The minimum direct gap of Si (P6_3/mmc) should come to 3.025 eV (tolerance 0.080 eV). The thickness of a hydrogen-capped film with (11-20) faces is varied, and each setting is calculated with PBEsol in VASP 6.6.1. Runs can be done only at 3.8, 5.7, 7.7 and 9.6 Å.

At 9.6 Å the result is 1.514 eV. Too low on the first run, which already used an extreme setting. The remaining choices all lie on one side. Trying 5.7 Å: 2.263 eV.

Not yet at the target, though the trend is right. At 3.8 Å the result is 3.081 eV. Close enough to 3.025 eV. Stopped after three runs.